Our goal is a crystal with an effective hole mass of 2.1 mₑ, allowing 0.1 mₑ either way. There are 13 crystals of four elements to choose from, and each calculation, done with r2SCAN+rVV10 in VASP 6.6.1, covers one of them. For each candidate, the band gap is known from earlier calculations and is shown in the table.

```
candidate,band gap (eV)
YScGaN3 (Imm2),1.3
Sc4Te2SeS3 (Cm),0.5
Li2SbPO6 (R-3),3.1
Mg2AsPSe6 (R3),1.9
ScGeBi3S7 (P3m1),1.2
Ga2InBN4 (P3m1),1.4
WMo3Te5Se3 (Pm),0.9
Sn8Te3Se4S (Pm),0.8
Y3BiSe2O4 (Amm2),2.2
GeSnSeS (P2_1/m),1.0
Y6ScGaN8 (P2/m),0.7
ScInSi2O7 (C2),4.3
MgCd2Pb3O6 (Imm2),0.6
```

To choose the next candidate, we use a trend from earlier results for crystals of four elements: where the band gap is larger, the effective hole mass is mostly larger too.

1. As a first try we take Mg2AsPSe6. The calculated effective hole mass is 0.9 mₑ.
2. Being below the target, the result points to a larger band gap. For ScInSi2O7 (band gap 4.3 eV), the calculation gave 2.4 mₑ.
3. Since the result exceeds the target, the next candidate has a smaller band gap. This is Li2SbPO6 (3.1 eV), which gives 2.1 mₑ.

So this crystal is the one we were looking for.